The target is a density of 4.22 g/cm³ for Si4SnC5 (I-4m2), within 0.01 g/cm³. To find the biaxial strain in the (001) plane that gives it, runs with GFN1-xTB in tblite 0.8.0 were made. Only the following settings are available for the runs: -1.5, -0.75, 0, +0.75 and +1.5 %.

The search begins at 0 %, which gives 4.15 g/cm³.

It is known that stretching a crystal usually lowers its density. As the current value is too low, the next setting is −1.5 %, and it gives 4.22 g/cm³.

The target of 4.22 g/cm³ is met within the tolerance, and no further runs are needed.